Calculations with r2SCAN in VASP 6.6.1 are used to determine the strain along [001] under uniaxial stress at which Y2Hf2O7 (Fd-3m) reaches a uniaxial stress of 2.71 GPa, allowing a deviation of 0.60 GPa. Calculations are available only at -2, -1, +1 and +2 %, so the answer can be given only in terms of these settings.

Starting at +2 %, the first run returns 5.65 GPa. The present value is too high. Given that more stretching needs more tensile stress, the appropriate step is towards +1 %, and the run at that setting returned 2.86 GPa. This falls within the tolerance around the target of 2.71 GPa, so the search closes after two runs.